The task: find the biaxial strain in the (111) plane that gives LuNiSb (half-Heusler) a density of 9.82 g/cm³, within 0.02 g/cm³. We calculate with PBEsol in VASP 6.6.1. Only a fixed set of settings is available: 0, +1.2, +2.4 and +3.6 %.

At +3.6 % the calculation gives 9.52 g/cm³.

Here stretching a crystal usually lowers its density. Our result is too low, so +2.4 % is the sensible next step. It yields 9.68 g/cm³.

The linear estimate from the last two runs is about +1.3 %. The nearest setting we can use is +1.2 %. The result is 9.83 g/cm³.

That is close enough to 9.82 g/cm³, and we stop here after three runs.